The transverse strain of Sr2VSbO6 (Pm) as a function of strain along [100] under uniaxial stress

At which strain along [100] under uniaxial stress does Sr2VSbO6 (Pm) have a transverse strain of -0.723 %, within 0.070 %? Calculations with SevenNet-l3i5 in SevenNet provide the answer. We cannot choose the setting freely, because runs are possible only at -2, -1, +1 and +2 %.

A first calculation at -2 % yields 0.742 %. As a crystal that is stretched in one direction usually shrinks across it, and the present value is too high, the search moves towards -1 %. With this setting we obtain 0.370 %.

A linear estimate based on the last two runs places the target at roughly +1.9 %. At +2 %, the closest setting we can use, the result is -0.736 %. The result therefore meets the target of -0.723 % within the tolerance, and we end the search.

Each run mentioned above appears in the table that follows, in the sequence in which it was carried out.

```
strain (%)  transverse strain (%)
-2                          0.742
-1                          0.370
2                          -0.736
```